# Searching among crystals that contain cobalt for a given density of states near the Fermi level

To find a density of states near the Fermi level of 1.111 states/eV per atom, within 0.040 states/eV per atom, among 12 crystals that contain cobalt, we calculate the density of states near the Fermi level of single candidates in turn, with PBE in Quantum ESPRESSO 7.5. We start from values of mean nearest-neighbour distance that were already calculated for every candidate:

```
candidate   structure  mean nearest-neighbour distance (Å)
CoCu3N            R3m                                1.795
AlCo2Si2        P-3m1                                2.290
Co2Cu       CdI2 type                                2.448
Co2NiRu         P-6m2                                2.511
MnCoPtRu         P4mm                                2.578
Zr4CoAu          I422                                2.784
MnCoNi3Pt3       P4mm                                2.580
Al3CoN            R3m                                1.901
ZnCo3C          Pm-3m                                2.017
CoNi2Cu3         Pmmm                                2.492
Mn3Co2Ni        P-3m1                                2.486
CoPdPt2Si4         Pm                                2.374
```

Earlier results for crystals that contain cobalt show that those with a larger mean nearest-neighbour distance mostly have a higher density of states near the Fermi level. We use this to guide the choice.

1. First we calculate Al3CoN and find 0.678 states/eV per atom.
2. Too low, then, and so the next candidate should have a larger mean nearest-neighbour distance. We take AlCo2Si2 (2.290 Å) and find 0.304 states/eV per atom.
3. The result for AlCo2Si2 moved away from the target, against the rule of thumb, so the mean nearest-neighbour distance is not all that counts. We continue the search. Since we are below the target, we choose a crystal with a larger mean nearest-neighbour distance. MnCoNi3Pt3, at 2.580 Å, gives 1.131 states/eV per atom.

This crystal meets the requirement, which completes the search.